# Adjusting the uniaxial stress of HfTi5N6 (C2/m) by varying the strain along [100] under uniaxial stress

Our question concerns HfTi5N6 (C2/m): for which strain along [100] under uniaxial stress is its uniaxial stress equal to 4.11 GPa, within a tolerance of 0.60 GPa? We answer it by calculation, using MACE with MACE-MPA-0. Only the settings -1.6, -0.8, +0.8 and +1.6 % are available for the calculations.

We begin at -0.8 % and obtain -3.18 GPa. The current value is too low. From physics we expect the following: more stretching needs more tensile stress. Following this, we continue with +0.8 % and obtain 3.06 GPa. The last step went in the right direction but not far enough, so we go further, to +1.6 %. This gives 5.95 GPa. The results for +0.8 % and +1.6 % bracket the target of 4.11 GPa, and there is no setting between them. Neither result lies within the tolerance. The best we can report is +0.8 %, which gives 3.06 GPa, together with a linear estimate of about +1.09 % for the setting that would meet the target.